# Finding the biaxial strain in the (001) plane that gives CsK3Cl4 (Pm-3m) the wanted band gap

We want to find the biaxial strain in the (001) plane at which CsK3Cl4 (Pm-3m) has a band gap of 4.485 eV, give or take 0.006 eV. To find it, we run PBE in VASP. The set of possible runs is limited to -1.6, -0.8, 0, +0.8 and +1.6 %.

Our first setting is 0 %, and it gives 4.596 eV.

The result is too high. To find out which direction helps, we make a second run at +1.6 %, which comes out at 4.485 eV. That meets the target of 4.485 eV within the tolerance. The search took two runs in total.